Using r2SCAN+D3(BJ) in GPAW, we go through 9 crystals that contain tellurium one at a time, looking for an effective hole mass of 0.067 mₑ within 0.010 mₑ. Before these calculations, the crystal structures were relaxed with a different method, PBE+D3(BJ).

Earlier calculations give us the minimum direct gap of every candidate, listed below.

| candidate | structure | minimum direct gap (eV) |
|---|---|---|
| HgPbTe2 | R3m | 0.8 |
| InPTe2S2 | C2 | 0.6 |
| Ga2TeSe | P-6m2 | 0.6 |
| Ga2TeSe | P6_3mc | 0.7 |
| GaTe | P-6m2 | 0.9 |
| Al4Te2SeS | P3m1 | 1.7 |
| BiSbTeSe2 | R3m | 0.6 |
| Bi2Te3 | R-3m | 0.5 |
| AlGa4In3Te8 | P3m1 | 0.8 |

For crystals that contain tellurium, earlier results suggest a simple rule: a larger minimum direct gap mostly means a larger effective hole mass. We follow it here.

We begin with BiSbTeSe2, which gives 0.120 mₑ.

Too high, so we move to a smaller minimum direct gap and try Bi2Te3 (0.5 eV), which gives 0.065 mₑ.

That matches 0.067 mₑ within the tolerance, so this crystal is our answer.